A Debye temperature of 211.90 K, within 20.00 K, is the target of this search among 11 crystals of space group P3m1. For each candidate, the Debye temperature is obtained from a separate PET-OMAD-S calculation in UPET 0.3.1.

For all candidates, the mean atomic mass is available in advance, as listed below.

\begin{tabular}{lr}
\hline
candidate & mean atomic mass (u) \\
\hline
Hg2TeS & 140.2 \\
HfSiC2 & 57.6 \\
AlIn2P3 & 58.3 \\
TiNbCN & 41.7 \\
AlGaInAs3 & 72.7 \\
Nb2WCN2 & 68.3 \\
ZrHfTiN3 & 59.9 \\
Al2InSb3 & 89.0 \\
Al2Ga3InN6 & 38.5 \\
NbSiGeC & 51.4 \\
Zn2CdO3 & 48.5 \\
\hline
\end{tabular}

Among crystals of space group P3m1, earlier results show that the Debye temperature is mostly lower where the mean atomic mass is higher. The candidates are chosen with this in mind.

The search starts with AlGaInAs3, which gives 284.43 K.

A higher mean atomic mass is sought in the next candidate because the last result lies above the target. This leads to Al2InSb3, with 89.0 u, which gives 241.70 K.

The last result exceeds the target. A candidate with a higher mean atomic mass is therefore calculated: Hg2TeS (140.2 u), which yields 111.22 K.

The search was ended at this stage. According to the guiding rule and the values computed so far, a mean atomic mass between 89.0 u and 140.2 u would be required. None of the untried candidates has a mean atomic mass in that range. The closest value, 241.70 K, was obtained for Al2InSb3.